Search log for CuS (P6_3/mmc): which strain along [0001] under uniaxial stress gives a density of 4.35 g/cm³, with a tolerance of 0.01 g/cm³? Each point is a revPBE calculation in SIESTA 5.4.2. We can run at 0, +1.2, +2.4 and +3.6 %, with nothing in between.

Starting point +1.2 % yields 4.39 g/cm³. With the value too high and the fact that stretching a crystal usually lowers its density, +3.6 % is the next setting to run. It yields 4.31 g/cm³. Drawing a straight line through the two latest results puts the target at about +2.4 %, so +2.4 % is used as the nearest available setting. Result: 4.35 g/cm³. The result at +2.4 %, 4.35 g/cm³, lies within the tolerance, so the search stops here after three runs.